### Finding a crystal with a given electron affinity among films that contain tellurium

We are looking for a crystal among 8 films that contain tellurium whose electron affinity is 4.2 eV to within 0.1 eV. The electron affinity is calculated for one candidate after another, using PBE in GPAW. The following table gives, for each candidate, the band gap found in earlier calculations.

| candidate | crystal structure | film | band gap (eV) |
|---|---|---|---|
| CdTe(11-20) | wurtzite | 9.4 Å | 1.571 |
| MgCd2Te3(11-20) | P3m1 | 9.3 Å | 1.685 |
| In2TeC(11-20) | R3m | 8.0 Å | 0.644 |
| Sc2GeTe2Se2(010) | Imm2 | 8.7 Å | 0.682 |
| MgCd3Te2Se2(11-20) | P3m1 | 9.0 Å | 1.617 |
| Ge5Te3SeS(010) | Cm | 8.2 Å | 0.849 |
| Zn2TeS(11-20) | R3m | 8.2 Å | 1.810 |
| Li4In2Te3(111) | – | 11 Å, In at the surface | 1.663 |

Among films that contain tellurium, earlier results show that the electron affinity is mostly smaller when the band gap is larger. This guided which candidate we tried.

First we calculate CdTe(11-20), which gives 3.9 eV. We need to bring the value up, so the next crystal should have a smaller band gap. We pick Ge5Te3SeS(010) (0.849 eV) and get 4.0 eV. This is too low, so we next take a crystal with a smaller band gap: In2TeC(11-20), whose band gap is 0.644 eV. It gives 4.2 eV. This is the crystal we were looking for, so the search ends here after three runs.